### Search over biaxial strain in its plane for a target band gap in Hg6TeSe2S3 (single layer)

At which biaxial strain in its plane does the band gap of Hg6TeSe2S3 (single layer) come to 0.42 eV, within 0.01 eV? Calculations with PBEsol in VASP give the answer. Calculations are available only at the following settings: 0, +0.8, +1.6 and +2.4 %.

A first calculation at 0 % yields 0.28 eV.

With the first run at the edge of the range and its value too low, there is just one direction left. We continue with +0.8 % and obtain 0.33 eV.

The last two runs, joined by a straight line, point to about +2.24 %. The nearest available setting is +2.4 %. It gives 0.42 eV.

Since this is within the tolerance, the search is complete.